# Finding the pressure for a target band gap in Li2O (antifluorite)

The question is at which pressure the band gap of Li2O (antifluorite) reaches 5.30 eV, within 0.01 eV. Calculations with PBEsol+D3 in PySCF answer it. The crystal structures had been relaxed beforehand with a different method, PBEsol. Runs can be carried out at 0, 3, 6 and 9 GPa and at no other settings.

The search starts at 0 GPa. The result is 5.11 eV. The first run was made at a setting at one end of the range, and its value was too low, so only settings on one side remain. The next run therefore uses 6 GPa, which gives 5.24 eV. Drawing a straight line through the last two results gives about 8.8 GPa for the target. The nearest setting available is 9 GPa. It yields 5.30 eV. That meets the target of 5.30 eV. No further runs are needed.